The task is to find out at which share of Te replaced by Se the lattice parameter a of In2TeS4 (I4/m) equals 7.41 Å, within 0.01 Å, using calculations with PET-OMat-S in UPET 0.3.1. The available settings are 0, 33.3, 66.7 and 100 %, and runs can only be done at these values.

Our first run is at 0 %. It gives 7.61 Å. Here is what we know so far: the first run used the end of the range, and its value is too high. The remaining settings all lie on one side of it. Trying 33.3 % next, we get 7.53 Å. We moved in the right direction, but not far enough yet. The next run is at 66.7 %, and it gives 7.41 Å. This falls within the tolerance, so the search is finished.